At which biaxial strain in the (001) plane does the density of Li2CdSiSe4 (I-4) reach 3.843 g/cm³, within 0.006 g/cm³? Runs with PET-OMat-S in UPET answer this. The choice is limited to -1.2, 0, +1.2 and +2.4 %, since calculations are possible at these settings and at no others.

Starting at 0 %, the result is 3.916 g/cm³. It is known that stretching a crystal usually lowers its density. Because the current value is too high, the next run used +1.2 % and obtained 3.877 g/cm³. Drawing a straight line through the last two results puts the target near +2.2 %. The run at +2.4 %, the nearest setting, gives 3.844 g/cm³. Since the result is within the tolerance, the search ends.